**Finding the shear strain between [001] and [010] that gives FeCo5 (Cm) the wanted mean nearest-neighbour distance**

To find out at which shear strain between [001] and [010] the mean nearest-neighbour distance of FeCo5 (Cm) equals 2.4493 Å within 0.0020 Å, a series of MACE-MPA-0 runs was made in MACE. Keep in mind that results exist only at 0, +1.8, +3.6 and +5.4 %.

We start at 0 %, which gives 2.4710 Å. An extreme setting was tried first. The value there is too high. Only one direction is left open. Setting +3.6 % is run next. It yields 2.4501 Å. This lands within the tolerance around the target of 2.4493 Å, so no further runs are needed.